Here is how I found the share of In replaced by Al at which In6SbAs4P (Cm) has a bulk modulus of 62.04 GPa, to within 1.00 GPa. All runs were done with SevenNet-0 in SevenNet. Runs are possible only at 0, 33.3, 50, 83.3 and 100 %, so that is the set of settings to choose from.

The first run, at 0 %, gave 41.02 GPa. Since the starting run sat at the extreme end of the range and its result was already too low, the search could only move the other way. I tried 50 % next and got 54.36 GPa.

The last two runs, joined by a straight line, point to about 79 %. I ran the nearest setting available, 83.3 %, which came out at 62.68 GPa. Since this lies within the tolerance, the search was complete after three runs.